The question addressed is at which pressure the lattice parameter c of YGaIn2N4 (Pm) comes to 6.185 Å, within 0.002 Å. It is answered with r2SCAN calculations in VASP. Calculations can be carried out at 0, 1.5, 3 and 6 GPa and at no other settings.

The search is started at 0 GPa, where 6.198 Å is obtained. The value obtained so far is too high. Since pressure usually shortens the lattice parameters, 1.5 GPa was run next, and 6.184 Å was obtained. This lies within the tolerance of the target, and the search is stopped here.